## Candidates for a given volume per atom among crystals of space group P3m1 that contain sulfur

It is to be found which of 11 crystals of space group P3m1 that contain sulfur reaches a volume per atom of 28.2 Å³ to within 0.4 Å³. For this, optB88-vdW calculations in SIESTA are run on one candidate at a time. The table below lists the known mean atomic mass of each candidate.

| candidate | mean atomic mass (u) |
|---|---|
| Al4Te2SeS | 59.27 |
| Cd4Te2SeS | 101.98 |
| Hg3TeS2 | 132.25 |
| Cd2Hg2TeS3 | 106.22 |
| HgPbS2 | 117.98 |
| Zn3SeS2 | 56.54 |
| Mg3HgSeS3 | 56.08 |
| Zn2CdHgS4 | 71.50 |
| Cd7HgTe2S6 | 89.69 |
| Al4Se3S | 47.11 |
| TiNbMo2S8 | 49.10 |

The selection is guided by a trend seen in earlier results for crystals of space group P3m1 that contain sulfur: where the mean atomic mass is higher, the volume per atom is mostly larger as well. A first calculation was made for Cd2Hg2TeS3, giving 28.7 Å³. That is too high, so the next candidate should have a lower mean atomic mass: Cd4Te2SeS, with a mean atomic mass of 101.98 u. It gives 32.1 Å³. The result for Cd4Te2SeS moved away from the target, against the rule of thumb, so the mean atomic mass is evidently not all that counts. The search was continued. Since the result was too high, Zn2CdHgS4 was chosen next for its lower mean atomic mass of 71.50 u. A value of 23.4 Å³ was obtained. From a straight line through the last two points, the target is expected at a mean atomic mass of about 88.32 u. The run was made for Cd7HgTe2S6, whose mean atomic mass of 89.69 u is closest, giving 28.5 Å³. The target of 28.2 Å³ is met by Cd7HgTe2S6, with 28.5 Å³, after four runs in all.